Task: find, among 9 crystals that contain germanium, a crystal whose maximum zone-centre phonon frequency without LO shift is 442 cm⁻¹ (tolerance 30 cm⁻¹). Method: WC, program: SIESTA, one candidate per run. Previous calculations provide the mean nearest-neighbour distance of all candidates. They are collected in the following table.

```
candidate          mean nearest-neighbour distance (Å)
GeSnO4 (Cmmm)                                     1.95
Si2GeSn (P3m1)                                    2.47
GeSnS2 (R-3m)                                     2.76
HfGeO4 (I-4m2)                                    1.95
NaGe2 (CdI2 type)                                 2.71
Hf2SiGeO8 (I-4)                                   1.80
GePb2C (R3m)                                      2.44
MgGeH6 (R-3)                                      1.73
Ge3N4 (P6_3/m)                                    1.85
```

For crystals that contain germanium, earlier results indicate that the maximum zone-centre phonon frequency without LO shift is mostly lower where the mean nearest-neighbour distance is larger. The choice of candidates follows this trend. NaGe2 is calculated first and gives 241 cm⁻¹. Since the value is below the target, we move to a smaller mean nearest-neighbour distance and take Si2GeSn, whose mean nearest-neighbour distance is 2.47 Å. The result is 436 cm⁻¹. This crystal meets the target 442 cm⁻¹ within the tolerance, so it is the one sought. The search ends after two runs.